### A search for volume per atom among crystals that contain oxygen

Which of 14 crystals that contain oxygen has a volume per atom of 12.5 Å³, within 0.4 Å³? The volume per atom is calculated with r2SCAN in the unnamed code, one candidate at a time.

Already known for all candidates is the mean atomic mass, listed below.

<table>
<tr><th>candidate</th><th>structure</th><th>mean atomic mass (u)</th></tr>
<tr><td>ZrSiO4</td><td>I4_1/amd</td><td>31</td></tr>
<tr><td>SiO2</td><td>I4_122</td><td>20</td></tr>
<tr><td>PbSbBrO2</td><td>Cmcm</td><td>88</td></tr>
<tr><td>Ga2O3</td><td>R-3c</td><td>37</td></tr>
<tr><td>LuBi2ClO4</td><td>P4/mmm</td><td>87</td></tr>
<tr><td>SiO2</td><td>P3_121</td><td>20</td></tr>
<tr><td>Ag3O</td><td>P-31m</td><td>85</td></tr>
<tr><td>CsVO3</td><td>cubic perovskite</td><td>46</td></tr>
<tr><td>MgO</td><td>CsCl type</td><td>20</td></tr>
<tr><td>ZrO2</td><td>fluorite</td><td>41</td></tr>
<tr><td>SrO</td><td>P4_2/mnm</td><td>52</td></tr>
<tr><td>PbZrO3</td><td>Amm2</td><td>69</td></tr>
<tr><td>H7ClO3</td><td>Cc</td><td>8</td></tr>
<tr><td>SiO2</td><td>Ia-3d</td><td>20</td></tr>
</table>

Previous results for crystals that contain oxygen point to a simple pattern. Where the mean atomic mass is higher, the volume per atom is mostly larger as well, and the search follows that.

Candidate one is SrO, and it gives 22.6 Å³. That is too high, so a crystal with a lower mean atomic mass is next: H7ClO3, whose mean atomic mass is 8 u. It gives 9.5 Å³. The result is below the target. Moving to a higher mean atomic mass, we try ZrSiO4 (31 u), which gives 10.9 Å³. Too low, so the next pick has a higher mean atomic mass. That is ZrO2, at 41 u, and it comes out at 11.0 Å³. Since the value falls short, we turn to CsVO3, with a higher mean atomic mass of 46 u. The result is 12.5 Å³. With 12.5 Å³, the crystal CsVO3 meets the target. That took five runs in total.